Tuning the Fermi velocity of Bi (Pm-3m) by pressure

For Bi (Pm-3m), we look for the pressure that brings the Fermi velocity to 12.853 ×10⁵ m/s, allowing a tolerance of 0.040 ×10⁵ m/s. Each run is a calculation with LDA+SOC in Elk. For the structures themselves we relied on a previous relaxation with PBE. The calculations are limited to a fixed set of settings, namely 0, 1, 2 and 3 GPa, and no values in between are available.

A first run at 0 GPa yields 12.114 ×10⁵ m/s. The first run used a setting at one end of the available range, and its value came out too low. Only settings on one side remain, so the next run uses 2 GPa. It gives 12.623 ×10⁵ m/s. A straight line through the last two runs reaches the target at about 2.9 GPa. The nearest available setting is 3 GPa, and it gives 12.849 ×10⁵ m/s. That lies within the tolerance of the target, so the search ends here.